# Finding the share of Te replaced by S that gives MgCd3Te2Se2 (Pm) a chosen volume per atom

Our task is to find the share of Te replaced by S at which MgCd3Te2Se2 (Pm) has a volume per atom of 30.659 Å³, within 0.200 Å³. Calculations with PBEsol, run in GPAW 26.7.0, will answer it. We can carry out runs at 0, 25, 50, 75 and 100 % and at no other settings.

The search opens with a run at 25 %, which gives 29.313 Å³.
We are below the target, and one run cannot show the way. A second run, at 75 %, gives 26.852 Å³.
The result moved the wrong way, so the next run is at 0 %, in the opposite direction. It gives 30.593 Å³.
The search is finished, since this value is close enough to 30.659 Å³. It took three runs.